# Selection among crystals that contain oxygen by Young's modulus

This section describes a search among 12 crystals that contain oxygen for one whose Young's modulus equals 235.06 GPa, within 7.00 GPa. Each candidate is calculated individually with SevenNet-0 in SevenNet 0.13.0. For all candidates, the formation energy has already been calculated. The values are collected below.

| candidate | structure | formation energy (eV/atom) |
|---|---|---|
| GaAgSn2O6 | R3 | -1.371 |
| Sc3InO6 | R3 | -3.064 |
| Ba2CeRuO6 | Fm-3m | -2.526 |
| BaSrHf2O6 | Cmmm | -3.411 |
| Ba2TiRuO6 | P4/mmm | -2.456 |
| MgGeO3 | Cm | -1.975 |
| Cd4SiGeO8 | I-4 | -1.621 |
| Ca3CdCu2O6 | P2/m | -1.774 |
| PbSO4 | Pmn2_1 | -1.491 |
| Pb3BPO3 | P6_3/mmc | -1.149 |
| SrCaHf2O6 | P4/mmm | -3.341 |
| TiO2 | C2/m | -3.100 |

In earlier results for crystals that contain oxygen, those with a higher formation energy have mostly shown a lower Young's modulus. The search makes use of this relation when selecting candidates.

The search begins with Sc3InO6. Its Young's modulus is calculated to be 176.37 GPa.

This is too low, so a crystal with a lower formation energy is chosen next: BaSrHf2O6, with a formation energy of -3.411 eV/atom. It gives 235.25 GPa.

The value agrees with the target of 235.06 GPa within the tolerance, so this crystal is the one being looked for.